### Cs2O (R-3m): mean nearest-neighbour distance against pressure

Target: a mean nearest-neighbour distance of 2.8434 Å for Cs2O (R-3m), within 0.0020 Å. The pressure is varied in r2SCAN runs with GPAW 26.7.0. Settings are limited to 0, 0.5, 1 and 1.5 GPa.

The first run, at 0 GPa, gives 2.8588 Å. The current result is too high. This points to 1 GPa, because pressure usually brings the atoms closer together, and the run at 1 GPa gives 2.8298 Å. A straight line through the last two runs reaches the target at about 0.53 GPa. The nearest available setting, 0.5 GPa, gives 2.8437 Å. With this result inside the tolerance, the search is complete.